Using PBEsol in Quantum ESPRESSO 7.5, runs on CaTe (rock salt) are made at several values of strain along [001] under uniaxial stress until the transverse strain comes to -0.26 %, within 0.03 %. No settings other than -2, -1, +1 and +2 % could be computed in this series.

The series began at -2 %, with a result of 0.26 %. The present result is too high, and because a crystal that is stretched in one direction usually shrinks across it, the appropriate side of the range is clear. The next run, at +1 %, returned -0.13 %. The last two results, joined by a straight line, indicate roughly +2.0 %. At +2 %, the closest setting, the result was -0.24 %. The target is thus met within the tolerance, and the search concludes.